We look for the biaxial strain in the (001) plane that brings the mean nearest-neighbour distance of NaSb (P4/mmm) to 3.2253 Å, within 0.0060 Å, calculating each setting with PBEsol in VASP 6.6.1. We can only run the calculations at -1, 0, +1 and +2 %.

The first run, at 0 %, gives 3.2375 Å. The current value is too high. From physics, stretching a crystal usually moves its atoms apart. That points us to −1 %, and the run gives 3.2052 Å. Between the neighbouring settings −1 % and 0 % lies the target of 3.2253 Å, and neither result is within the tolerance. The nearest is 0 %, at 3.2375 Å. Linear interpolation between the two results places the target at roughly −0.4 %.